We look for the biaxial strain in the (110) plane that brings the minimum direct gap of AlAgTe2 (I-42d) to 1.040 eV within 0.006 eV, using PBEsol in the unnamed plane-wave code. Only -1.6, -0.8, 0, +0.8 and +1.6 % are available as settings for the runs.

The first run, at -0.8 %, gives 1.131 eV.

Since the value is too high and the direction unknown, we add a run at +0.8 %. It returns 1.069 eV.

The last two runs, joined by a straight line, reach the target near +1.55 %. The run at +1.6 %, the nearest setting, returns 1.037 eV.

The result meets the target 1.040 eV within the tolerance, and we stop here after three runs.